Picking from crystals of three elements by elastic constant C11

Search among 14 crystals of three elements for an elastic constant C11 of 211 GPa, tolerance 10 GPa. Each candidate run separately with MACE-MPA-0+D3(BJ) in MACE 0.3.16.

The table lists the formation energy for each candidate. These values come from earlier calculations.

```
candidate  structure  formation energy (eV/atom)
Li7Au2N3        R-3m                      -0.418
Mg2Zn3O5       I-4m2                      -2.077
SnSeS           P3m1                      -0.470
GaIn3Se4        P3m1                      -0.515
Sr2SiO4       I4/mmm                      -3.099
AlIn3O6           R3                      -2.123
Li2NiH4       I4/mmm                      -0.326
NaNbO3        P4/mbm                      -2.607
Zn2SbI          P3m1                      -0.174
SnSiO4        I4_1md                      -2.294
La2GeBr2        R-3m                      -1.683
Pb2CO2         I-4m2                       0.122
In8As7P        I-42m                      -0.184
Si3As2O9      P6_3/m                      -2.391
```

Among crystals of three elements, earlier results link a higher formation energy to a lower elastic constant C11 in most cases. The choice follows this.

First calculation, Si3As2O9: 111 GPa. Under target, so lower formation energy next. Candidate Sr2SiO4, formation energy -3.099 eV/atom. Result: 227 GPa. The value is too high. With a higher formation energy of -2.607 eV/atom, NaNbO3 is next and gives 218 GPa. This is the one. We stop here.